Finding the pressure that gives TiAl (P4/mmm) the wanted maximum zone-centre phonon frequency without LO shift

At which pressure does the maximum zone-centre phonon frequency without LO shift of TiAl (P4/mmm) reach 335.63 cm⁻¹, within 2.00 cm⁻¹? We answer this with calculations using LDA in Quantum ESPRESSO 7.5. The available settings are 0, 2, 4, 6 and 8 GPa, and runs can only be done at these values.

At 0 GPa, the first calculation gives 316.97 cm⁻¹. Here is what we know so far: the first run used the end of the range, and its value is too low. The remaining settings all lie on one side of it. Trying 4 GPa next, we get 335.07 cm⁻¹. That is close enough to the target of 335.63 cm⁻¹, so the search stops here after two runs.